Which biaxial strain in the (100) plane gives Al8Te2Se3S3 (Cm) a minimum direct gap of 1.461 eV? We accept results within 0.020 eV. The calculations use GPAW 26.7.0 with r2SCAN+D3(BJ). The available settings are -2.25, -1.5, -0.75 and 0 %. Runs at any other setting are not possible.

We begin with 0 % and obtain 1.577 eV. The first setting lies at the end of the range. Its value is too high. So the search continues on the one side that is left, with -1.5 %. This gives 1.339 eV. By a straight line through the last two runs, the target lies near -0.73 %. The nearest setting is -0.75 %. It yields 1.463 eV. We have reached the target. The setting is -0.75 %, and the value is 1.463 eV.

The next table gives every run from this text, from first to last.

```
strain (%)  minimum direct gap (eV)
0                             1.577
-1.5                          1.339
-0.75                         1.463
```